The mean nearest-neighbour distance of crystals of space group P4/nmm: a targeted search

The question addressed here is which of 15 crystals of space group P4/nmm has a mean nearest-neighbour distance of 2.1102 Å, within 0.0400 Å. The mean nearest-neighbour distance is calculated with PBEsol in VASP 6.6.1, one candidate at a time. The following table gives the mean atomic mass of every candidate, which is known in advance.

```
candidate	mean atomic mass (u)
SrLi2TaNbO7	40.61
KLaGeO4	44.95
TiRu	74.47
FeRu	78.46
IrOsGe	151.69
ZrCd	101.82
PrAl2Au2	117.76
ZrS	61.64
TiTa	114.41
SrAgTeF	85.52
CrWO6	41.48
SmSbTe	133.24
TiPtSiP	75.50
VWN	82.93
ZrCuSiAs	64.44
```

In earlier results for crystals of space group P4/nmm, the mean atomic mass and the mean nearest-neighbour distance mostly rise together: a higher mean atomic mass goes with a larger mean nearest-neighbour distance. This is used to select candidates. The first candidate is SrAgTeF, whose mean nearest-neighbour distance comes out as 2.6818 Å. This is too high, so a crystal with a lower mean atomic mass is taken next: SrLi2TaNbO7, whose mean atomic mass is 40.61 u. It gives 2.0293 Å. A straight line through the last two results puts the target at a mean atomic mass of about 46.18 u. Of those left, KLaGeO4 comes nearest (44.95 u), and it gives 2.1045 Å. The result matches the target of 2.1102 Å, so this is the crystal that was looked for.